Using PBEsol in VASP, we look for the strain along [001] under uniaxial stress at which the effective electron mass of HfO2 (Pca2_1) equals 1.666 mₑ to within 0.010 mₑ. Keep in mind that calculations are available only at -2.25, -1.5, -0.75 and 0 %, so the answer has to be one of these settings.

Starting at 0 %, we find 1.893 mₑ. Result of the first run, at an extreme setting: too high. Settings on one side are therefore excluded, and -0.75 % is run next. It gives 1.803 mₑ.

The last step went the right way but not far enough, so we go further, to -1.5 %. This gives 1.723 mₑ. From the last two runs, a linear estimate gives roughly -2.03 %. The closest available choice is -2.25 %, where we find 1.665 mₑ. This is within the tolerance, so the search stops here.